The aim was a density of 5.4 g/cm³ for PbSe (rock salt), with a tolerance of 0.2 g/cm³, reached by varying the share of Pb replaced by Mg. All runs were done in UPET 0.3.1 at the PET-OMAD-S level. Runs were available for 0, 25, 50, 75 and 100 %, and only for these.

At 100 %, the starting point, the result was 4.2 g/cm³. With the first run at the end of the range and its value too low, only one direction was left to search. The run at 75 % followed and returned 5.4 g/cm³. With this the target of 5.4 g/cm³ was met within the tolerance, and the search stopped.